The question is which of 11 crystals of space group P3m1 that contain carbon has an elastic constant C11 of 392 GPa, within 20 GPa. The elastic constant C11 is calculated for one candidate at a time with PET-OMAD-S in UPET 0.3.1. From earlier calculations, the formation energy of each candidate is already known:

\begin{tabular}{lr}
\hline
candidate & formation energy (eV/atom) \\
\hline
Si4Ge3Sn2C3 & 0.3985 \\
Zr2Ta2CN & -0.9157 \\
HfTa4WC6 & -0.6165 \\
TiTa4WC6 & -0.6069 \\
TaNb2MoC2 & -0.4839 \\
Ti8V2C3N3 & -1.0645 \\
Ge9Sn4C3 & 0.4587 \\
GeSn4C & 0.4946 \\
ZrTa4WC6 & -0.6090 \\
V3Al2WC2 & -0.4606 \\
HfTa2Si3C6 & -0.0059 \\
\hline
\end{tabular}

To choose the next candidate, it helps that for crystals of space group P3m1 that contain carbon a higher formation energy has mostly gone with a lower elastic constant C11 in earlier results.

For the first calculation I took HfTa4WC6. The result is 505 GPa. That is too high, so the next candidate should have a higher formation energy: HfTa2Si3C6, with −0.0059 eV/atom. It gives 333 GPa. That falls short, so the next candidate is TaNb2MoC2, with a lower formation energy of −0.4839 eV/atom. Its result is 398 GPa. That is within tolerance, so this crystal is the answer to the search.